This search looks for the pressure that gives Os (hcp) a density of 22.98 g/cm³, within 0.02 g/cm³. All runs use PBEsol in VASP. The available settings are 0, 2.5, 5 and 7.5 GPa. No others can be run.

First setting 2.5 GPa. The value comes out as 22.84 g/cm³. The result is too low. From physics, pressure raises the density. That points to 7.5 GPa as the next setting. 7.5 GPa gives 23.09 g/cm³.

A straight line through the last two runs reaches the target at about 5.3 GPa. The nearest available setting is 5 GPa. It gives 22.97 g/cm³. The target was 22.98 g/cm³. This result is within the tolerance. No further runs are needed.